To answer at which number of layers the electron affinity of GaSe (P6_3/mmc) reaches 3.89 eV within 0.01 eV, runs with MS2 in GPAW are carried out. Before these calculations, all structures were relaxed with PBE+D3(BJ). Within this work, runs are possible at 1, 2, 3 and 4 layers and at no other settings.

A first run is made at 3 layers and gives 3.84 eV. The value is too low. Which way to move is not yet known from one run, so 1 layer is tried next and gives 3.61 eV.

With the last step in the wrong direction, 4 layers on the other side comes next, giving 3.88 eV. Here the tolerance is met, and the search stops after three runs in total.

The table below lists all runs described above, in the order in which they were carried out.

```
layers	electron affinity (eV)
3	3.84
1	3.61
4	3.88
```